## Screening of crystals of space group P6_3/m for density

Which of 9 crystals of space group P6_3/m has a density of 7.2 g/cm³, within 0.1 g/cm³? The density is calculated for one candidate at a time with PBEsol in the unnamed plane-wave code. Each candidate's mean atomic mass, known in advance, is given below.

| candidate | mean atomic mass (u) |
|---|---|
| LaCl3 | 61.31 |
| Nb3Te4 | 112.73 |
| Nb3S4 | 58.14 |
| Si3Sb4 | 81.61 |
| Sn3P4 | 68.58 |
| Ge3N4 | 39.13 |
| Si3As3N | 46.15 |
| Nb3Se4 | 84.94 |
| BaMo3Se3 | 94.58 |

The choice is guided by earlier results for crystals of space group P6_3/m, in which the density is mostly higher where the mean atomic mass is higher.

The first calculation, of Nb3Se4, yields 6.7 g/cm³. Too low, so the search turns to a higher mean atomic mass, choosing BaMo3Se3 (94.58 u), which gives 7.3 g/cm³. This crystal is therefore the one sought, and the search ends.